Calculations with PW91 in SIESTA 5.4.2 are used to locate the pressure at which the lattice parameter a of Na (bcc) equals 3.7453 Å to within 0.0200 Å. Runs are available only at 0, 2, 4 and 6 GPa.

At 0 GPa, the starting point, the result is 4.1814 Å. Because pressure usually shortens the lattice parameters, a value that is too high calls for a move toward 2 GPa. That run gives 3.9457 Å. A linear estimate from the last two runs puts the target near 3.7 GPa. The closest setting available is 4 GPa, and it yields 3.7997 Å. The last step went the right way but not far enough, so the next run is at 6 GPa. It gives 3.6953 Å. The available settings do not reach 3.7453 Å within the tolerance. It lies between the results for 4 GPa and 6 GPa, which are neighbours. 6 GPa is nearest, with 3.6953 Å. By linear interpolation, the target corresponds to about 5.0 GPa.

The following table gives every run in the sequence in which it was carried out.

```
pressure (GPa)   a (Å)
0               4.1814
2               3.9457
4               3.7997
6               3.6953
```